### Finding the biaxial strain in the (001) plane that gives NiPdSi2 (P2_1/m) a chosen strain normal to the plane

What biaxial strain in the (001) plane gives NiPdSi2 (P2_1/m) a strain normal to the plane of 1.23 %, within 0.10 %? PBEsol calculations in VASP provide the answer. The choice is limited to -1, -0.5, +0.5 and +1 %, since runs are possible only there.

The first result, at +0.5 %, is −0.61 %. −0.5 % comes next and gives 0.62 %. It was chosen because the value so far is too low and a crystal that is stretched in a plane usually gets thinner across it. The last two runs, joined by a straight line, point to about −1.00 %. At −1 %, the nearest available setting, the value is 1.24 %. That lies close enough to the target of 1.23 %, and the search stops here.